Calculations with PBEsol in Quantum ESPRESSO 7.5 are used to search 11 films with (100) faces that contain arsenic. The target is an ionisation energy of 4.86 eV, with a tolerance of 0.08 eV. One candidate is calculated at a time.

Each candidate's mean nearest-neighbour distance is available from earlier calculations. These values appear in the table that follows.

```
candidate	crystal structure	film	mean nearest-neighbour distance (Å)
GaInAs2(100)	Pmn2_1	6.2 Å	2.494
In5Sb2As3(100)	I-4m2	6.7 Å	2.695
Al2InSbAs2(100)	Imm2	8.4 Å	2.510
AlIn2As3(100)	I-4m2	4.2 Å	2.506
Ga2In3SbAs4(100)	Imm2	8.5 Å	2.542
AlInAs2(100)	Pmn2_1	8.3 Å	2.488
GaIn2As3(100)	I-4m2	8.4 Å	2.539
BaCa2As2(100)	Cmc2_1	4.6 Å	2.918
Ga3AsP2(100)	Imm2	5.8 Å	2.356
Ca4SbAsO(100)	I4mm	4.6 Å	2.518
B3Sb2As(100)	Imm2	3.6 Å	2.053
```

Earlier results for films with (100) faces that contain arsenic show a pattern. Those with a larger mean nearest-neighbour distance mostly have a lower ionisation energy. This guides the choice of candidates.

We begin with AlIn2As3(100). The result is 5.19 eV. This is too high. The next candidate should have a larger mean nearest-neighbour distance. We take Ga2In3SbAs4(100), with a mean nearest-neighbour distance of 2.542 Å. It gives 4.73 eV. The result lies below the target. We therefore turn to a crystal with a smaller mean nearest-neighbour distance: Al2InSbAs2(100), at 2.510 Å. Its value is 4.99 eV. Too high. We move to a larger mean nearest-neighbour distance and select GaIn2As3(100), with 2.539 Å. There the value is 4.87 eV. The search is complete after four runs. This is the crystal sought.